Calculations with PET-OMAD-S in UPET 0.3.1 locate the pressure at which the density of NiSi2 (fluorite) comes to 5.05 g/cm³, accepting a deviation of 0.01 g/cm³. We compute this quantity only at 0, 2, 4, 6 and 8 GPa.

The first run, at 0 GPa, gives 4.86 g/cm³. So far the value is too low. The known trend that pressure raises the density points toward 4 GPa, and the run there produces 4.98 g/cm³. From a linear estimate, the target lies at about 6.3 GPa. The nearest setting we can use is 6 GPa, and it yields 5.03 g/cm³. This moves toward the target without reaching it. A further step to 8 GPa gives 5.09 g/cm³. The search ends without a match. Setting 6 GPa gives the closest result, 5.03 g/cm³, while the target of 5.05 g/cm³ falls between the values for 6 GPa and 8 GPa. Interpolating linearly, we estimate that the target corresponds to about 6.7 GPa.